We searched 9 crystals of space group Cm for a band gap of 4.268 eV within 0.070 eV, calculating one candidate at a time with r2SCAN in GPAW. The geometries come from an earlier PBEsol relaxation. Each candidate with its known mean atomic mass:

```
candidate	mean atomic mass (u)
ZnAlRe2Mo2	109
Al7As3P4	38
Cu2TeS	72
ScNbGe2Te8	109
Ta2As3P	103
Ga3In3AsP5	65
ScAl3O6	22
Al2Ga3AsP4	46
AlGa2As3	65
```

Following earlier results for crystals of space group Cm, in which a higher mean atomic mass mostly came with a smaller band gap, the choice is made accordingly.

The first candidate is Al2Ga3AsP4, with a band gap of 1.789 eV.

Since the value is too low, we pick ScAl3O6 with its lower mean atomic mass (22 u) and obtain 4.228 eV.

The result is within tolerance, so this is the crystal sought, and the search ends after two runs.